On the share of Se replaced by S at which SiSe2 (Ibam) attains a prescribed band gap

Calculations with GPAW, using PBE+D3(BJ), are employed to determine the share of Se replaced by S at which the band gap of SiSe2 (Ibam) equals 2.0 eV to within 0.1 eV. Calculations are, however, available only at 0, 25, 50, 75 and 100 %, so the answer must be drawn from these settings alone.

At 100 %, the calculation yields 2.6 eV. 50 % is taken next, because the first run, made at the outermost setting, returned a value that was too high and so left only one direction open. The value at 50 % is 2.0 eV. As this is within the tolerance of the target, the search is complete, having required two runs in all.